# Search for a chosen work function among films that contain oxygen

Calculations with PBEsol in the unnamed plane-wave code search 10 films that contain oxygen for a work function of 3.4 eV, within 0.1 eV. One candidate is calculated at a time.

Earlier calculations provide the mean nearest-neighbour distance of all candidates. They are collected in the table below.

```
candidate	crystal structure	film	mean nearest-neighbour distance (Å)
Ba2LuCu3O6(101)	P4/mmm	7.2 Å	2.01
Nb4O5(001)	P4_2/nmc	9.6 Å	2.05
Li10V3Cr2Al5O20(100)	–	10 Å, Cr at the surface	1.85
SrVPbO4(001)	–	13 Å, Pb at the surface	2.10
TiFeO3(10-11)	R-3	8.3 Å	1.86
Sr2VO4(001)	–	13 Å, Sr at the surface	2.10
Sr2CrO4(001)	I4/mmm	18.8 Å	2.08
ZrTi2N2O(110)	I4mm	10.9 Å	2.09
TaNbVWO8(100)	Imm2	10.0 Å	1.90
BiFeO3(11-20)	R3c	5.5 Å	1.93
```

In films that contain oxygen, the mean nearest-neighbour distance and the work function mostly move in opposite directions, as earlier results show. Those with a larger mean nearest-neighbour distance thus tend to have a smaller work function. This guided the search. ZrTi2N2O(110) is calculated first. Its work function comes out as 2.5 eV. This lies below the target. A smaller mean nearest-neighbour distance is needed. Ba2LuCu3O6(101) has 2.01 Å and gives 3.4 eV. This is the crystal that was looked for. No further crystals were checked.